Finding the biaxial strain in the (0001) plane that gives CdNiO2 (R-3m) the wanted mean nearest-neighbour distance

We looked for the biaxial strain in the (0001) plane at which the mean nearest-neighbour distance of CdNiO2 (R-3m) comes to 2.2227 Å, give or take 0.0020 Å. All runs were done with PBE+U in SIESTA. Runs exist for -1.2, 0, +1.2 and +2.4 % and for no other settings.

At 0 %, the first result is 2.2112 Å.

The value so far is too low. Since stretching a crystal usually moves its atoms apart, the next setting to try is +1.2 %, which gives 2.2229 Å.

This lands within the tolerance around the target of 2.2227 Å, so no further runs are needed.